We sought, among 13 crystals that contain yttrium, a crystal with a transverse speed of sound of 2.42 km/s, within 0.10 km/s. The transverse speed of sound was calculated for one candidate at a time with MACE-MPA-0 in MACE 0.3.16.

For all candidates, the mean atomic mass is available beforehand, as listed below.

```
candidate  structure  mean atomic mass (u)
YScBi2O6          R3                 64.78
YVNi2Sn2         R3m                 82.44
Y2Sc5N7         C2/m                 35.76
YGaN2           P3m1                 46.66
Y2InCu3O6       C2/m                 48.27
YBi2ClO4      P4/mmm                 75.79
YGaN2         P4/mmm                 46.66
YScN2       I4_1/amd                 40.47
YScIn2O6       P-3m1                 45.95
Y2TaNbO8          C2                 48.30
YSc2InN4        R-3m                 43.71
LaYNb2O8          P2                 45.13
YGaCu2O4       P-3m1                 43.71
```

For crystals that contain yttrium, earlier calculations indicate that the transverse speed of sound is mostly lower where the mean atomic mass is higher. This relation informed the order in which candidates were examined. The calculation for YBi2ClO4, the first candidate, gives 1.93 km/s. Since the result is too low, a candidate with a lower mean atomic mass was selected, namely YScBi2O6 (64.78 u), which gives 2.50 km/s. The search thus ends with this crystal, whose value agrees with the target of 2.42 km/s within the tolerance.